Finding the share of Se replaced by S that gives La2Se2O (P2_1/c) a set band gap

We sought the share of Se replaced by S at which the band gap of La2Se2O (P2_1/c) reached 2.038 eV to within 0.004 eV, using PBEsol+D3(BJ) calculations in Quantum ESPRESSO. The geometries used here came from an earlier relaxation with PBEsol. The search was limited to the settings for which runs were possible, namely 0, 12.5, 62.5, 87.5 and 100 %.

We started at 87.5 %, which gave 2.119 eV. As the value was too high and the direction unclear, we made a second run at 100 %. The result was 2.248 eV. The previous step led away from the target, so 62.5 % came next. It gave 2.092 eV. The direction was right but the step too small, so we tried 12.5 %. This gave 2.047 eV. A linear estimate from the last two runs put the target near 2 %, so we ran at 0 %, the closest setting available. It gave 2.026 eV. No setting met the tolerance. The target of 2.038 eV lay between the results for 0 % and 12.5 %, which are neighbouring settings, but neither was close enough. The closest was 12.5 %, at 2.047 eV, and a straight line between the two results reached the target at about 7 %.